Our aim was to locate the strain along [001] under uniaxial stress at which LaGaO3 (Imma) has a minimum direct gap of 3.474 eV, allowing a deviation of 0.010 eV, and we did this through a series of PBE calculations in Quantum ESPRESSO. The calculations could only be carried out at -1.5, -0.75, 0, +0.75 and +1.5 %, so the answer has to be read from these settings.

The first run, at 0 %, gave 3.356 eV. The result lay too low. To learn which way to move, we ran a second calculation at -1.5 %, giving 3.471 eV. That is close enough to the target of 3.474 eV, and no further runs were needed.